### Candidates among crystals that contain calcium for a set Young's modulus

Among 13 crystals that contain calcium, we look for one with a Young's modulus of 33.2 GPa ± 2.0 GPa. Candidates are calculated one by one with PET-MAD-S 1.6 in UPET 0.3.1.

Earlier calculations give the volume per atom of each candidate:

```
candidate    structure  volume per atom (Å³)
SrCa3Zn2P4        Amm2                26.792
Ca3Al            Fm-3m                31.127
Sr3CaS4          Pm-3m                26.616
CaCdF4            Pmmn                13.219
Ca3Ag3SbP2         P-6                21.540
Ca2MgZnPd         Imm2                23.799
SrCa3Mg8          P3m1                29.515
CaCd         CsCl type                27.680
Ca3NF3           Pm-3m                15.708
CaAlInTe2S2         C2                31.097
CaCd3Si         P4/nmm                22.849
CaAl4PbTe8        P422                32.272
CaCuAs          P4/nmm                19.407
```

Among crystals that contain calcium, a larger volume per atom has mostly gone with a lower Young's modulus in earlier results, and the search uses this. For CaCdF4, the first candidate, the calculated Young's modulus is 88.9 GPa. To bring the value down, the next choice has a larger volume per atom: Ca2MgZnPd, with 23.799 Å³, giving 50.5 GPa. Drawing a straight line through the last two points gives a volume per atom of about 28.566 Å³ for the target. CaCd, with 27.680 Å³, is the nearest remaining candidate and gives 50.5 GPa. The last result is above the target, so Ca3Al follows, whose volume per atom of 31.127 Å³ is larger. It yields 36.7 GPa. A linear estimate from the last two results places the target near a volume per atom of 32.001 Å³. The closest candidate left is CaAl4PbTe8, at 32.272 Å³, which yields 35.0 GPa. That matches the target of 33.2 GPa, and the search among the crystals stops here.